Search over biaxial strain in the (001) plane for Ta3N5 (Imm2). Goal: mean nearest-neighbour distance 1.9940 Å ± 0.0010 Å. Each run uses PET-OMAD-S+D3(BJ) in UPET 0.3.1. The available settings are limited to -3, -1.5, 0, +1.5 and +3 %.

At 0 % the result is 2.0009 Å. The last result was too high. Given that stretching a crystal usually moves its atoms apart, -3 % is chosen next. It yields 1.9871 Å.

The last two runs, joined by a straight line, put the target near -1.5 %. The run at -1.5 %, the closest setting available, gives 1.9945 Å. The target is 1.9940 Å, and this result is within tolerance. The search ends after three runs.